At which biaxial strain in the (001) plane does the band gap of Zr3HfO8 (P-4m2) reach 3.66 eV, within 0.03 eV? Calculations with PBEsol in VASP answer this. Only the settings -2, -1, 0, +1 and +2 % are available for the runs, so the answer has to be one of these.

The first run, at -2 %, gives 4.18 eV. Next comes 0 %, which gives 4.07 eV. It is chosen because the first run, made at the extreme setting, gave a value that was too high, so only settings on the opposite side are left to try.

We are moving the right way but have not arrived yet, so we continue to +1 %. The result is 3.87 eV. A linear estimate based on the last two runs gives about +2.0 %. Running at the nearest setting, +2 %, yields 3.66 eV. The search is therefore complete after four runs, with the result within the tolerance.